Among 9 crystals that contain cadmium, the search is for one with a band gap of 1.196 eV within 0.050 eV, using LDA (VWN) calculations in FLEUR MaX-R8.1, one candidate at a time. All calculations start from structures previously relaxed with PBEsol. Known in advance, the mean atomic mass of the candidates is shown below.

```
candidate     structure  mean atomic mass (u)
CdAgSb     half-Heusler                   114
Mg2ZnCdO4         P-4m2                    36
Zn3CdTe4          P-43m                   102
CdHgTeS            P3m1                   118
CdS2               Pa-3                    59
CdPb2Te2S         P-3m1                   136
NaCd3        Cu3Au type                    90
CdPbSeS             R3m                   108
Cd2Au3             C2/m                   163
```

The choice draws on earlier results for crystals that contain cadmium: those with a higher mean atomic mass mostly show a smaller band gap.

For Mg2ZnCdO4, the first candidate, the band gap comes out as 1.324 eV. With the result too high, NaCd3 is chosen for its higher mean atomic mass of 90 u. It yields 0.000 eV. Too low. Next comes CdS2, whose mean atomic mass is lower, at 59 u, and its result is 1.003 eV. Here the screening comes to an end with no hit. The rule behind the search, together with the results so far, calls for a mean atomic mass between 36 u and 59 u, and the list of untried candidates holds none in that range. With 1.324 eV, the value for Mg2ZnCdO4 was the closest.